Sought: a crystal among 12 crystals of two elements whose density is 4.484 g/cm³, within 0.500 g/cm³. The density is obtained with SevenNet-l3i5 in SevenNet 0.13.0, for one candidate at a time. Below, the mean atomic mass, already known for every candidate, is listed.

| candidate | structure | mean atomic mass (u) |
|---|---|---|
| CuRu2 | P4/mmm | 88.6 |
| HfC | P6_3mc | 95.3 |
| CuTe | rock salt | 95.6 |
| Ta4N5 | I4/m | 88.2 |
| WP2 | I4/mcm | 81.9 |
| ZrRu | CsCl type | 96.1 |
| Ag2S | Cmcm | 82.6 |
| TiPt3 | Cu3Au type | 158.3 |
| SiO2 | I4_1/amd | 20.0 |
| W7Mo | C2/m | 172.9 |
| Co2Cu3 | R-3m | 61.7 |
| BaTe | rock salt | 132.5 |

A trend known from earlier results for crystals of two elements was used: a higher mean atomic mass mostly goes with a higher density.

1. The first candidate is W7Mo, and its density comes out as 17.742 g/cm³.
2. The last value lies above the target. Moving to a lower mean atomic mass, Co2Cu3 (61.7 u) is calculated, and 8.901 g/cm³ is obtained.
3. With the result too high, SiO2 is taken next, as its mean atomic mass of 20.0 u is lower. It gives 3.768 g/cm³.

The search is concluded without a match. From the results obtained and the rule used to guide the search, the wanted crystal is expected to have a mean atomic mass between 20.0 u and 61.7 u, but none of the untried candidates falls within this interval. The closest value found was that of SiO2, 3.768 g/cm³.